For NiPS3 (C2/m), which biaxial strain in the (001) plane gives a volume per atom of 18.167 Å³, to within 0.040 Å³? Calculations with PBE+D3(BJ), run in VASP, will tell us. Calculations are possible at 0, +1, +2 and +3 %, but not at any setting in between.

Starting at 0 %, we obtain 17.640 Å³. At this stage the value is too low. We know that stretching a crystal usually gives it more volume, so we move to +2 % and obtain 18.191 Å³. This result is close enough to the target, so no further runs are needed. Interpolated between the runs, the value of exactly 18.167 Å³ lies at about +1.91 %.